Among 14 crystals that contain oxygen, one is sought whose Debye temperature lies within 20.00 K of 529.01 K. Candidates are calculated one after the other, using MACE-MPA-0 in MACE 0.3.16.

The mean atomic mass is available for all candidates before the search. The list follows.

```
candidate  structure  mean atomic mass (u)
Li2NbSbO6        R-3                    32
BaSr3Sb2O       I4mm                    94
Mg2ZnHgO4     P4/mmm                    47
MgZr2O5         Cmcm                    36
MgZnAl4O8      F-43m                    23
Gd3GaO6           R3                    64
GaInCu2O4       P2/m                    47
KYSO            P2/m                    44
Ca2LaRuO6        R-3                    42
ScTaSi2O8      I-4m2                    34
MgHg3S3O        P3m1                    92
Mg3SeO6          R-3                    25
Ca2PtRhO6       C2/m                    47
ScAl2InO6        R32                    31
```

Earlier results for crystals that contain oxygen show that a higher mean atomic mass mostly goes with a lower Debye temperature. This guides the choice of candidates.

Ca2PtRhO6 is calculated first. It gives 453.11 K.

Below the target. The search turns to MgZr2O5, whose mean atomic mass is 36 u, a lower value. Its result is 490.31 K.

By a straight line through the last two results, the target lies at a mean atomic mass of about 25 u. Among those not yet calculated, Mg3SeO6 is closest, with 25 u. Its result is 662.79 K.

A linear estimate from the last two results gives a mean atomic mass of about 34 u. The closest remaining candidate is ScTaSi2O8, at 34 u. The result is 640.65 K.

Search closed without a match after four runs. The results so far and the search rule put the wanted mean atomic mass between 34 u and 36 u. No untried candidate has a mean atomic mass in that interval. The closest result was that of MgZr2O5, at 490.31 K.